## Identification of a crystal with a target band gap among crystals of space group P1

The aim was to find which of 11 crystals of space group P1 has a band gap of 0.64 eV to within 0.10 eV. Candidates were calculated one after another with VASP 6.6.1 at the PBEsol level.

The following table lists the candidates together with their mean nearest-neighbour distance, taken from earlier calculations.

| candidate | mean nearest-neighbour distance (Å) |
|---|---|
| YSc2AlN4 | 2.120 |
| Si3GeP4SeO | 2.081 |
| AlGa3Pb2O8 | 1.879 |
| MgGeSbAs | 2.534 |
| Al12BiSb2As3P6 | 2.421 |
| HfSn3Se8 | 2.682 |
| ZrHf2Si3O12 | 1.711 |
| CdSiGeSnO7 | 1.762 |
| Na2ZnSnO4 | 2.140 |
| Zn4Cd8Te4Se3S5 | 2.499 |
| GaIn3Te3Se | 2.919 |

For crystals of space group P1, earlier results indicate that the band gap is mostly smaller when the mean nearest-neighbour distance is larger. This relation was applied in selecting the candidates. The first candidate was AlGa3Pb2O8, for which a band gap of 3.55 eV was obtained. A crystal with a larger mean nearest-neighbour distance was required, since the result was too high. For MgGeSbAs, with 2.534 Å, the calculation yielded 0.00 eV. Fitting a straight line to the last two results pointed to a mean nearest-neighbour distance of about 2.416 Å. Next was Al12BiSb2As3P6, with 2.421 Å, the nearest available. Result: 0.51 eV. A crystal with a smaller mean nearest-neighbour distance was required, since the result was too low. For YSc2AlN4, with 2.120 Å, the calculation yielded 0.47 eV. The result for YSc2AlN4 moved away from the target, contrary to the rule of thumb, which indicates that the mean nearest-neighbour distance is not the only factor. The search was nevertheless continued. A crystal with a smaller mean nearest-neighbour distance was required, since the result was too low. For Si3GeP4SeO, with 2.081 Å, the calculation yielded 0.72 eV. Agreement within the tolerance was thereby obtained, and the search among the crystals was ended after five runs.